Calculations with r2SCAN in the unnamed code are used to find at which biaxial strain in the (100) plane the density of MgZn3O4 (I-42m) equals 5.100 g/cm³, within 0.007 g/cm³. Calculations are available only at -3, -1.5, 0, +1.5 and +3 %.

A first run at 0 % yields 5.005 g/cm³.

The value found up to this point is too low. Stretching a crystal usually lowers its density, so the search moves to -1.5 %, where the result is 5.047 g/cm³.

A straight line through the last two runs reaches the target at about -3.4 %. The nearest available setting is -3 %, which gives 5.099 g/cm³.

That is close enough to the target of 5.100 g/cm³, and the search stops here.